Calculations with PBEsol in Quantum ESPRESSO, one candidate at a time, should find which of 13 crystals of space group Pmm2 has a volume per atom of 28.87 Å³ within 0.60 Å³.

Each candidate comes with a known mean atomic mass, as listed below:

```
candidate     mean atomic mass (u)
Sc7GaN8                         31
MgZn5Te6                        93
Mo2AsN                          70
BaSrHfTiO6                      55
Ca2TiNbO6                       32
Nb2S5                           49
ZnCd3Se4                        90
Nb2Se5                          83
TaRuP2                          86
Na2Zn2TeC                       53
Ga2In2SbAs2P                    84
Ti3NbSi8                        38
Nb2O5                           38
```

The choice follows a trend from earlier results for crystals of space group Pmm2: those with a higher mean atomic mass mostly have a larger volume per atom.

The first candidate, ZnCd3Se4, gives 26.59 Å³.

Too low, so we pick a crystal with a higher mean atomic mass, namely MgZn5Te6 at 93 u. It yields 28.76 Å³.

After two runs, MgZn5Te6 gives 28.76 Å³ and meets the target of 28.87 Å³.